Matching a wanted c-axis Drude plasma energy among crystals of space group P-6m2

Among 13 crystals of space group P-6m2, we seek one whose c-axis Drude plasma energy is 6.524 eV, within 0.200 eV. Calculations with r2SCAN in the unnamed code check the candidates one at a time. Earlier calculations give the Fermi velocity of each candidate. The table lists them.

\begin{tabular}{lr}
\hline
candidate & mean Fermi velocity (×10⁵ m/s) \\
\hline
NiCu3 & 5.750 \\
NbWC2 & 3.796 \\
CuRu3 & 5.223 \\
VRuGe & 4.253 \\
NbRuGe & 6.005 \\
W2SiC & 5.147 \\
IrMo3 & 4.298 \\
Nb2AsP & 3.429 \\
InCuAg2 & 11.074 \\
TaRuGe & 6.200 \\
Cu2AgSb & 8.568 \\
Au3Pt & 9.673 \\
ZrWGe2 & 3.913 \\
\hline
\end{tabular}

Earlier results for crystals of space group P-6m2 show a pattern. Those with a higher Fermi velocity mostly have a higher c-axis Drude plasma energy. This guides the choice of the next candidate.

The first candidate is InCuAg2. Its c-axis Drude plasma energy comes out at 8.142 eV. The result is above the target. We turn to a crystal with a lower Fermi velocity: Au3Pt, at 9.673 ×10⁵ m/s. Its result is 6.593 eV. This crystal is the one that was sought, and the search stops.